Which biaxial strain in the (001) plane gives MgZn4CdO6 (P2/m) an in-plane stress of 4.7 GPa within 0.5 GPa? Calculations with PBE in SIESTA 5.4.2 answer this. Runs are restricted to -1.6, -0.8, +0.8 and +1.6 %, with no intermediate settings possible.

We start at -1.6 % and obtain -5.0 GPa. The value so far is too low. Since more stretching needs more tensile stress, the next run uses -0.8 %, which gives -2.7 GPa. The last two runs, joined by a straight line, point to about +1.77 %. At +1.6 %, the nearest setting available, the result is 4.4 GPa. The tolerance is met, and the search concludes.

The runs, in the order in which they were made:

```
strain (%),in-plane stress (GPa)
-1.6,-5.0
-0.8,-2.7
1.6,4.4
```